At which biaxial strain in its plane does the electron affinity of Bi2Te3 (single layer) reach 4.154 eV, within 0.020 eV? PBE calculations in GPAW 26.7.0 with local orbitals answer this. Before these calculations, all structures had been relaxed with PBEsol. The entries for this crystal cover -1, -0.5, 0, +0.5 and +1 % and no other settings.

The first run, at 0 %, gives 4.100 eV. This is too low, and one run does not show which way to go, so a second run is made at −1 %. It gives 3.929 eV. By linear estimate from the last two runs, the target lies near +0.32 %. The run at +0.5 %, the closest setting available, gives 4.185 eV. The search ends without a setting that satisfies the tolerance. The results for the neighbours 0 % and +0.5 % lie on either side of 4.154 eV. The better of the two is +0.5 %, at 4.185 eV. Linear interpolation between them suggests a setting of about +0.32 %.